We searched 11 crystals with the half-Heusler structure for one with a Debye temperature of 88.08 K, to within 10.00 K. Candidates were calculated one after the other with PBE in Quantum ESPRESSO. Before the search, the mean atomic mass of each candidate was already available. It is listed below.

| candidate | mean atomic mass (u) |
|---|---|
| ScAuGe | 105 |
| ZrCoP | 60 |
| ZrNiGe | 74 |
| CuPtSb | 127 |
| TaFeSb | 120 |
| YNiBi | 119 |
| VFeSb | 76 |
| LiZnN | 29 |
| TiNiGe | 60 |
| HfNiSi | 88 |
| MnPtSb | 124 |

Among crystals with the half-Heusler structure, a higher mean atomic mass mostly goes with a lower Debye temperature, according to earlier results. This guides which candidate to try next.

Starting with TiNiGe, we obtain a Debye temperature of 476.63 K.

This is too high, so the next candidate should have a higher mean atomic mass. We chose CuPtSb, with a mean atomic mass of 127 u, which gives 88.34 K.

The search is complete: this is the crystal being looked for.